Which of 11 crystals that contain lithium has a density of 4.257 g/cm³, within 0.100 g/cm³? Candidates were calculated one at a time with LAK in VASP 6.6.1. The table below lists the known mean atomic mass of each candidate.

```
candidate   structure  mean atomic mass (u)
LiTaCu2Te4      P-42m                103.17
LiAlSe2           R3m                 47.97
LiCuPd           Imma                 58.97
LiInO2           R-3m                 38.44
Li4IN            R-3m                 28.11
Li4NF            R-3m                 10.13
LiTaCu2S4       P-42m                 55.40
LiInSe2          R-3m                 69.93
LiInS2           R-3m                 46.47
LiBrO3            R3m                 26.97
Li4BrCl3        Pm-3m                 26.75
```

Earlier results for crystals that contain lithium showed that those with a higher mean atomic mass mostly had a higher density. This guided the choice of candidates. The first candidate was LiCuPd, with a density of 6.133 g/cm³. Being too high, the result pointed to a lower mean atomic mass. Li4BrCl3 (26.75 u) was calculated next and gave 2.502 g/cm³. A linear estimate from the last two results pointed to a mean atomic mass of about 42.32 u. The nearest remaining candidate was LiInO2 (38.44 u), which gave 5.713 g/cm³. Drawing a straight line through the last two results gave a mean atomic mass of about 33.14 u. Li4IN, at 28.11 u, was closest among those left and gave 2.912 g/cm³. No untried candidate was found with a mean atomic mass between 28.11 u and 38.44 u, the range in which the results and the search rule placed the wanted crystal. The nearest value recorded was 2.912 g/cm³, for Li4IN. The search was closed at that point.